The question is which of 9 crystals that contain aluminium has a maximum zone-centre phonon frequency without LO shift of 335.12 cm⁻¹, to within 20.00 cm⁻¹. To answer it, we calculate the maximum zone-centre phonon frequency without LO shift candidate by candidate, using SevenNet-l3i5+D3(BJ) in SevenNet 0.13.0.

Each candidate's volume per atom is known from earlier calculations, as shown in this table:

| candidate | structure | volume per atom (Å³) |
|---|---|---|
| AlInCu2O4 | Imm2 | 11.88 |
| AlIn2Sb2As | P3m1 | 30.87 |
| Al2Cd2Se5 | P-3m1 | 24.34 |
| Y2AlGaO6 | Cm | 12.19 |
| BaTiAl2O6 | R32 | 10.75 |
| AlSbTeSe2 | R3m | 24.89 |
| Sc5Al3N8 | R-3m | 10.05 |
| Al2SeS | P-6m2 | 22.75 |
| SrZrAl2O6 | R32 | 10.21 |

To choose well, we use what earlier results show for crystals that contain aluminium, namely that a larger volume per atom mostly comes with a lower maximum zone-centre phonon frequency without LO shift. We begin with Al2Cd2Se5, and the result is 451.66 cm⁻¹. We are above the target, which points to a larger volume per atom. The next candidate is AlIn2Sb2As, with a volume per atom of 30.87 Å³, and it gives 338.69 cm⁻¹. This crystal meets the target of 335.12 cm⁻¹, so no more candidates need to be checked. In total the search took two runs.